# Adjustment of the mean nearest-neighbour distance of ZrHfTi3W3Si8 (Pmm2) by variation of biaxial strain in the (001) plane

The aim is to find the biaxial strain in the (001) plane at which the mean nearest-neighbour distance of ZrHfTi3W3Si8 (Pmm2) reaches 2.642 Å, within 0.003 Å. This is determined by calculations with PBE in VASP 6.6.1. The runs are restricted to the settings -1.2, 0, +1.2 and +2.4 %.

The search was started at 0 %, where a value of 2.624 Å was obtained. As the result is too low and stretching a crystal usually moves its atoms apart, the search was moved accordingly. With +2.4 %, 2.660 Å was obtained. A straight line through the last two runs reaches the target at about +1.2 %. The nearest available setting, +1.2 %, gave 2.642 Å. This lies within the tolerance, and the search was completed.

A complete list of the runs, in the order in which they were performed, is given in the table below.

```
strain (%)  mean nearest-neighbour distance (Å)
0                                         2.624
2.4                                       2.660
1.2                                       2.642
```